## Finding the right pressure for a target Debye temperature of BeTe (zinc blende)

Using PET-OMAD-S in UPET, we search for the pressure that gives BeTe (zinc blende) a Debye temperature of 329.6 K, within a tolerance of 0.6 K. In this set of calculations, runs are possible at 0, 2, 4 and 6 GPa and nowhere in between.

We start at 0 GPa and get 321.3 K. We started at the edge of the range and landed too low. From here the search can only go one way, so we try 4 GPa. This gives 329.3 K. This lands close enough to 329.6 K, and we stop.